The question here is at which biaxial strain in the (0001) plane the mean nearest-neighbour distance of Si3Sn2Pb3 (R3m) reaches 2.701 Å, within 0.001 Å, and calculations with PET-MAD-S 1.6 in UPET 0.3.1 are used to answer it. Runs are possible at no settings other than -2, -1, 0, +1 and +2 %, so the question can be answered only to within the spacing of this set.

The search opens with a run at 0 %, which gives 2.693 Å. It is known that stretching a crystal usually moves its atoms apart. With the current value too low, this fixes the side on which the search must continue, and the run with +1 % returned 2.697 Å.

Taking the last two results as lying on a straight line gives an estimate of about +2.0 % for the target. The closest setting available is +2 %, where the calculation gives 2.700 Å. That is close enough to 2.701 Å, so no further run is needed.